For ZrTe2 (CdI2 type), the biaxial strain in the (0001) plane was sought at which the Fermi velocity equals 5.496 ×10⁵ m/s to within 0.020 ×10⁵ m/s, using GPAW 26.7.0 with PBE+D3(BJ). The runs are restricted to the settings -0.5, 0, +0.5 and +1 %.

The first setting tested was 0 %, giving 5.392 ×10⁵ m/s. The value falls short of the target, and with a single point the direction of change is unknown. A second calculation at +1 % gave 5.142 ×10⁵ m/s. From a straight line through the last two points, the target is expected at approximately -0.42 %, so the nearest available setting, -0.5 %, was used next, giving 5.508 ×10⁵ m/s. With this result inside the tolerance, the search was concluded after three runs.

The sequence of runs is reproduced in the table that follows.

| strain (%) | mean Fermi velocity (×10⁵ m/s) |
|---|---|
| 0 | 5.392 |
| 1 | 5.142 |
| -0.5 | 5.508 |